**Screening of crystals of three elements for a wanted maximum atomic spin moment**

Among 16 crystals of three elements, one with a maximum atomic spin moment of 2.75 μB, within 0.20 μB, is sought. The maximum atomic spin moment is calculated for one candidate after another with PBE+U in VASP 6.6.1.

Values of the volume per atom, obtained in earlier calculations, are given for each candidate in the following table.

```
candidate  structure  volume per atom (Å³)
K5VO5           C2/c                 18.43
MnBiF6          Cmme                 13.66
Eu4Rh7As6      Im-3m                 18.65
Li4MnO4         Cmcm                  9.91
EuTcGe          Pnma                 20.68
Zn4CoO5         P3m1                 12.39
Li14Mn2O9        P-3                  9.69
Mg4Co6O13       Fmm2                 13.50
LiGdSn        P6_3mc                 23.94
Li5NiF8         C2/m                 10.21
Cr2SbO6     P4_2/mnm                 10.87
Eu3Zn6Ge2      Im-3m                 21.40
Cr2Te2O9        Fdd2                 13.66
EuRu4P2     P4_2/mnm                 15.49
Ca4Mn2O7        Cmce                 12.92
SrFe4O7         C2/c                 15.39
```

It is known from earlier results for crystals of three elements that the maximum atomic spin moment is mostly larger when the volume per atom is larger. The search is directed accordingly.

For Li5NiF8, taken first, the maximum atomic spin moment is found to be 2.32 μB. The result falls short of the target, and a candidate with a larger volume per atom is therefore chosen, namely Cr2SbO6 (10.87 Å³). It yields 2.71 μB. With this result, the search is concluded. This crystal meets the target.